We want the volume per atom of Sc3Ga3In2N8 (Pm) to be 14.515 Å³, give or take 0.080 Å³. The setting we change is the share of Ga replaced by As. Each run is an r2SCAN calculation in VASP 6.6.1. Keep the available settings in mind. They are 0, 33.3, 66.7 and 100 %, and nothing in between.

Our first setting is 33.3 %. It gives 13.752 Å³.

Too low. We do not yet know which way the setting should move. A second run at 0 % gives 13.543 Å³.

The last change went the wrong way. So we switch sides and run at 66.7 %. The result is 14.480 Å³.

That is within the tolerance, so the search stops here.